Searching crystals of space group I-42d that contain oxygen for a target minimum direct gap

Using PBEsol in VASP 6.6.1, we calculate the minimum direct gap of 12 crystals of space group I-42d that contain oxygen one at a time until one lies within 0.200 eV of 3.342 eV. Known values of the mean nearest-neighbour distance from earlier calculations are given for all candidates in the table below.

```
candidate  mean nearest-neighbour distance (Å)
MgCdO2                                  2.0303
ZnBeO2                                  1.7383
LiBO2                                   1.6025
Mg2GeO4                                 1.8249
Zn2GeO4                                 1.8234
CuBO2                                   1.6438
MgZnO2                                  1.9715
Mg2TiO4                                 1.8639
SrGeH2O4                                1.4539
BaGeH2O4                                1.4746
SiO2                                    1.6206
GeO2                                    1.7539
```

The search is guided by earlier results for crystals of space group I-42d that contain oxygen: where the mean nearest-neighbour distance is larger, the minimum direct gap is mostly smaller.

For MgZnO2, the first candidate, the calculation gives 1.934 eV.

Since the value is below the target, the next choice is Mg2GeO4, whose mean nearest-neighbour distance is smaller at 1.8249 Å. The result is 3.281 eV.

The result for Mg2GeO4 is 3.281 eV. This meets the target, and the search is complete.